Here the question is at which biaxial strain in the (001) plane the Fermi velocity of Sc2SiGe (Amm2) comes to 4.439 ×10⁵ m/s (within 0.004 ×10⁵ m/s). Calculations with PBE in FLEUR MaX-R8.1 provide the answer. Before the calculations reported here, each structure was relaxed with PBEsol. Runs are available at -0.5, 0, +0.5 and +1 % and at no other settings.

The first run, at 0 %, gives 4.421 ×10⁵ m/s. This is too low, and a single run does not tell us which way to go, so we made a second run at +0.5 %. It gives 4.394 ×10⁵ m/s.

From a straight line through the last pair of results, the target should be reached near -0.33 %. The nearest setting available to us is -0.5 %, and it yields 4.441 ×10⁵ m/s. This is within the tolerance of the target value, so the search ends here after three runs.